Matching a target substitution energy within chlorine-doped crystals

We screen 10 chlorine-doped crystals for a substitution energy of 3.19 eV, allowing 0.20 eV, with sequential PBEsol calculations in Quantum ESPRESSO. We list the distance to the site's neighbours of all candidates, taken from earlier calculations, in the table below.

| candidate | crystal structure | defect | mean distance to neighbours (Å) |
|---|---|---|---|
| NaCrS2 | R-3m | Cl-doped, −3% biaxial strain in the (0001) plane, cell of 28 atoms | 2.51 |
| BaIr2B2 | I4/mmm | Cl-doped, cell of 25 atoms | 2.72 |
| CdHgS2 | P3m1 | Cl-doped, cell of 36 atoms | 2.85 |
| ScTaO4 | I-4m2 | Cl-doped, cell of 30 atoms | 2.50 |
| HfTi3O8 | C222 | Cl-doped, cell of 36 atoms | 2.43 |
| LaTa3O9 | C2/m | Cl-doped, cell of 26 atoms | 2.43 |
| Ba3Sr3P4O16 | C2/m | Cl-doped, cell of 26 atoms | 2.81 |
| Ti3CrN4 | P4/mmm | Cl-doped, cell of 32 atoms | 2.36 |
| TiMoC2 | R-3m | Cl-doped, cell of 28 atoms | 2.43 |
| Zr2SN2 | C2/m | Cl-doped, +2.4% biaxial strain in the (11-20) plane, cell of 35 atoms | 3.21 |

The choice of candidates follows a trend seen in earlier results for chlorine-doped crystals. In these, a larger distance to the site's neighbours usually comes with a lower substitution energy.

1. The first candidate is Cl-doped CdHgS2, whose substitution energy comes out at −0.16 eV.
2. This is too low, so we turn to a crystal with a smaller distance to the site's neighbours: Cl-doped Ti3CrN4, with a distance to the site's neighbours of 2.36 Å, gives 3.89 eV.
3. To bring the value down, we move to Cl-doped HfTi3O8, which has a larger distance to the site's neighbours (2.43 Å). Its result is 3.03 eV.

With this result inside the tolerance, the search identifies this crystal and concludes after three runs.